# Thickness of a film with (10-10) faces as a control on the density of states near the Fermi level of ZnAl2 (CdI2 type)

At which thickness of a film with (10-10) faces would the density of states near the Fermi level of ZnAl2 (CdI2 type) come to 0.37 states/eV per atom, within 0.01 states/eV per atom? We answered this with PBEsol runs in VASP. The available runs covered 7.3, 9.7, 12.1 and 14.5 Å and no other settings.

The first run, at 14.5 Å, gave 0.33 states/eV per atom.
Because the first run, at an extreme setting, already gave a value that was too low, the search could only move in one direction. 12.1 Å came next and gave 0.35 states/eV per atom.
The direction was right but the step too small, so we tried 9.7 Å. This gave 0.37 states/eV per atom.
The value was within the tolerance, which ended the search.